This section searches 12 crystals that contain copper for one whose maximum zone-centre phonon frequency without LO shift equals 553 cm⁻¹, allowing a deviation of 20 cm⁻¹. Each candidate is calculated separately in the unnamed code with PBEsol.

Each candidate is listed below together with its mean atomic mass, which is already known.

| candidate | structure | mean atomic mass (u) |
|---|---|---|
| AlCu2BSe4 | I-4 | 60 |
| CuSnO3 | R32 | 46 |
| TlCu2BSe4 | I-4 | 82 |
| TiCuRhW | P4mm | 100 |
| TiCu | R-3m | 56 |
| Al2CuRu3 | P4/mmm | 70 |
| ZnCu2GeTe4 | I-4 | 97 |
| Y3CuN | Pm-3m | 69 |
| Cu2AgSn | F-43m | 88 |
| NaCuRe2O8 | I-4 | 49 |
| Co2CuBiO4 | C2/m | 57 |
| CuAgRu | P3m1 | 91 |

As earlier results for crystals that contain copper show, those with a higher mean atomic mass mostly have a lower maximum zone-centre phonon frequency without LO shift, and this relationship informs the order in which candidates are examined.

The search begins with CuAgRu, for which the calculation gives 235 cm⁻¹. Since the result falls short of the target, the next candidate is chosen with a lower mean atomic mass. This is Y3CuN, with a mean atomic mass of 69 u, and its calculation yields 400 cm⁻¹. Drawing a straight line through the two most recent results, the target corresponds to a mean atomic mass of roughly 49 u. Among the candidates left, NaCuRe2O8, with 49 u, lies closest, and its calculation gives 1054 cm⁻¹. A straight line through the last two results places the target at a mean atomic mass of about 64 u. Of the remaining candidates, AlCu2BSe4 comes nearest, with 60 u, and it gives 548 cm⁻¹. As this value is within the tolerance of the target, the search is concluded, and this crystal is the one sought.